**A worked example: the volume per atom of WMo3N2 (Cm) as a function of the biaxial strain in the (001) plane**

Suppose we need the volume per atom of WMo3N2 (Cm) to be 12.00 Å³, to within 0.02 Å³. At which biaxial strain in the (001) plane does that happen? Calculations with PBE in VASP 6.6.1 can tell us. You cannot pick any value you like here. Runs are possible at -4.5, -3, -1.5 and 0 %, and at no other settings.

As a first run, we take -4.5 %. This gives 11.76 Å³. So far the value is too low. Since stretching a crystal usually gives it more volume, the next setting should lie on the side this points to, so we try -3 %. It gives 11.93 Å³. Since the last step helped but did not go far enough, we continue to 0 %, which yields 12.19 Å³. Next, we draw a straight line through the last two points. It meets the target near -2.2 %, so we run at -1.5 %, the closest setting, and get 12.01 Å³. We are now within the tolerance, which ends the search after four runs.